The aim is to find the biaxial strain in the (0001) plane at which the in-plane stress of YTaCu8Ag2 (R3m) reaches -4.36 GPa, within 0.40 GPa. Calculations with SevenNet-l3i5 in SevenNet are used to answer this. Calculations are available only at the settings -2, -1, +1 and +2 %.

At +2 %, the first calculation yields 3.54 GPa. It is established that more stretching needs more tensile stress. Since the value so far is too high, the search moved to +1 %, where the calculation gave 1.83 GPa. A straight line fitted to the previous two runs crosses the target at about -2.6 %. The next calculation uses the closest available setting, -2 %, and yields -4.16 GPa. Since this value is within the tolerance of the target value, no further runs are needed.

The complete sequence of runs is shown in the table that follows, from first to last.

\begin{tabular}{lr}
\hline
strain (\%) & in-plane stress (GPa) \\
\hline
2 & 3.54 \\
1 & 1.83 \\
-2 & -4.16 \\
\hline
\end{tabular}